The aim is to find the pressure at which VMnAsP (P3m1) has a density of 6.391 g/cm³, within 0.020 g/cm³. The runs were made with CHGNet 0.3.0 in the chgnet package. Calculations can be run only at the settings 0, 1.5, 3, 4.5 and 6 GPa, so the answer has to be taken from among these values.

A first run is made at 1.5 GPa. It gives 6.570 g/cm³. Here the value is too high, and pressure raises the density. This points to 0 GPa as the next setting, which yields 6.382 g/cm³.

This meets the target of 6.391 g/cm³ within the tolerance, and no further runs are needed. An interpolation between the runs places the exact value of 6.391 g/cm³ at about 0.07 GPa.